Which of 15 crystals of space group R-3 that contain oxygen has a minimum direct gap of 2.45 eV, within 0.20 eV? To answer this, candidates are calculated one after another using HSE06 in VASP. The geometries used here are not relaxed with the same method as the properties. They come from an earlier relaxation with r2SCAN.

The candidates, with their previously known mean atomic masses, are these:

```
candidate  mean atomic mass (u)
VAgO3                      41.4
Y3ScO6                     40.8
MnSnO3                     44.3
AgSbO3                     55.5
TiMnO3                     30.2
La2TiPbO6                  62.9
MgTiO3                     24.0
LiAlC2O6                   15.4
RbAlC2O6                   23.2
MnSiO3                     26.2
ZnGeO3                     37.2
KAlC2O6                    18.6
TaNbAg2O6                  58.6
Li2TaNbO6                  38.4
KNbO3                      36.0
```

The choice is guided by earlier results for crystals of space group R-3 that contain oxygen, in which a higher mean atomic mass usually accompanies a smaller minimum direct gap.

The search starts with LiAlC2O6, which gives 7.31 eV. The result lies above the target. The next choice, AgSbO3, has a higher mean atomic mass of 55.5 u and gives 1.79 eV. This is too low, so a crystal with a lower mean atomic mass comes next: MnSnO3, whose mean atomic mass is 44.3 u. It gives 2.45 eV. This meets the target of 2.45 eV to within tolerance, and the search among the crystals ends.